We look for the biaxial strain in the (010) plane that brings the density of states near the Fermi level of KTiTeO (Pmm2) to 0.66 states/eV per atom within 0.01 states/eV per atom, using PBE in VASP 6.6.1. Only -2, -1, 0, +1 and +2 % are available as settings for the runs.

The first run, at 0 %, gives 0.59 states/eV per atom. That is too low, and one run does not show which way to go, so we try +2 %. It gives 0.53 states/eV per atom.

Through the last two results, a straight line hits the target near -2.3 %. At -2 %, the nearest setting we can use, we get 0.65 states/eV per atom. The run at -2 % gives 0.65 states/eV per atom and meets the target.